Target mean nearest-neighbour distance: a search through crystals that contain molybdenum

The question is which of 11 crystals that contain molybdenum has a mean nearest-neighbour distance of 2.082 Å, within 0.020 Å. The mean nearest-neighbour distance is calculated with PBEsol in GPAW 26.7.0, one candidate at a time. The following table gives each candidate with its mean atomic mass, known beforehand.

```
candidate  structure  mean atomic mass (u)
WMoSi4          C2/m                 65.36
CrMoN2        P4/mmm                 43.99
TaWMo           P3m1                153.58
Ta2ReMoP4       Pmm2                 95.99
MoPbS4          Cmmm                 71.90
AgMo          P4/nmm                101.91
CoMoB          P-62m                 55.23
VMoN2       P6_3/mmc                 43.73
TaMoCN            Cm                 75.73
AlPtMo6        P-4m2                 99.72
HfTaMoC3        P3m1                 81.90
```

Earlier results for crystals that contain molybdenum show a trend. Those with a higher mean atomic mass mostly have a larger mean nearest-neighbour distance. This guides the choice of candidates.

Run 1: TaWMo. Result: 2.742 Å.

Since the value is too high, MoPbS4 follows. Its mean atomic mass of 71.90 u is lower. The calculation gives 2.416 Å.

The value lies above the target. So the next candidate should have a lower mean atomic mass. VMoN2 is chosen, at 43.73 u. Its result is 2.079 Å.

The tolerance is met. This crystal is the result of the search.